Finding the pressure that gives Zn2TeSe (P-4m2) the wanted lattice parameter a

We want to find the pressure at which Zn2TeSe (P-4m2) has a lattice parameter a of 4.04 Å, within 0.01 Å. The runs are done with PET-MAD-S 1.6 in UPET 0.3.1. Keep in mind that calculations are available only at 0, 2, 4 and 6 GPa, so the answer has to be one of these settings.

The first run, at 0 GPa, gives 4.17 Å. So far the result is too high. Recall that pressure usually shortens the lattice parameters. Following that, we try 4 GPa next and obtain 4.08 Å. Drawing a straight line through the last two results, we expect the target at about 5.8 GPa. The nearest setting we can use is 6 GPa, and it gives 4.04 Å. The target is met within the tolerance, and the search is complete.